Of 9 crystals of three elements, I want the one whose minimum direct gap is 2.6 eV, within 0.2 eV. Calculations with PBE+D3(BJ) in SIESTA are done for one candidate at a time.

The formation energy of each candidate is known from earlier calculations and is listed below.

| candidate | formation energy (eV/atom) |
|---|---|
| AlAgS2 (R3m) | -0.82 |
| MgSiO3 (R-3) | -2.79 |
| In2BrN (R3m) | -0.20 |
| KLaF4 (P-6m2) | -3.84 |
| SiP2O7 (P6_3/m) | -2.13 |
| CaGeN2 (I-42d) | -0.90 |
| Mg3Zn2O5 (Immm) | -2.44 |
| Mg3Zn2S5 (Immm) | -1.35 |
| Ga2AsP (R3m) | -0.35 |

Among crystals of three elements, the formation energy and the minimum direct gap have mostly moved in opposite directions in earlier results: where the formation energy is higher, the minimum direct gap is usually smaller. The search uses this as a guide.

Starting with Mg3Zn2O5, the minimum direct gap is 3.0 eV. Above target. The next choice is SiP2O7, with a higher formation energy of -2.13 eV/atom, giving 5.7 eV. The result for SiP2O7 goes against the guide, so formation energy cannot be the only factor. The search continues from here. Since the value is too high, a higher formation energy is needed. In2BrN has -0.20 eV/atom and gives 0.8 eV. A linear estimate from the last two results gives a formation energy of about -0.91 eV/atom. The closest remaining candidate is CaGeN2 (-0.90 eV/atom). Its result is 2.6 eV. So this is the crystal that fits the target of 2.6 eV. The search ends after four runs.